For La3Sc (Imm2), which strain along [010] under uniaxial stress brings the density to 5.545 g/cm³, within 0.006 g/cm³? Each trial is an r2SCAN calculation in the unnamed code. The available settings are -2.4, -1.2, 0, +1.2 and +2.4 %. There are no runs at any other setting.

We start at 0 %. That gives 5.575 g/cm³.

We know that stretching a crystal usually lowers its density. With the current value too high, that points to +1.2 %, and the run there gives 5.546 g/cm³.

That meets the target of 5.545 g/cm³ within the tolerance, which ends the search.